This section identifies which of 8 sheets that contain sulfur reaches a minimum direct gap of 1.582 eV to within 0.060 eV. Each candidate is calculated in turn with r2SCAN+D3(BJ)-ATM in the unnamed plane-wave code.

Earlier calculations give the mean nearest-neighbour distance for every candidate, as listed in the following table.

```
candidate           form  mean nearest-neighbour distance (Å)
BiSbS3          2 layers                                 2.60
CaBiS2F     single layer                                 2.49
GaS             4 layers                                 2.33
WTeS        single layer                                 2.52
MoS2        single layer                                 2.40
HfTeS       single layer                                 2.66
WS2             2 layers                                 2.41
Li3AlGa2S6      2 layers                                 2.32
```

Earlier results for sheets that contain sulfur link a larger mean nearest-neighbour distance to a smaller minimum direct gap in most cases, and the candidates are chosen accordingly. Li3AlGa2S6 is calculated first and gives a minimum direct gap of 2.932 eV. To lower the result, we select BiSbS3, with a larger mean nearest-neighbour distance of 2.60 Å. Its value is 1.112 eV. Linear estimation from the last two results points to a mean nearest-neighbour distance of about 2.53 Å. We take WTeS, whose mean nearest-neighbour distance of 2.52 Å is the closest available, and obtain 1.676 eV. The results indicate that the wanted crystal should have a mean nearest-neighbour distance between 2.52 Å and 2.60 Å, in line with the rule used to select candidates. None of the candidates not yet computed lies in this range. The closest value obtained was 1.676 eV, for WTeS, with 1.582 eV as the target. The search comprised three runs in total.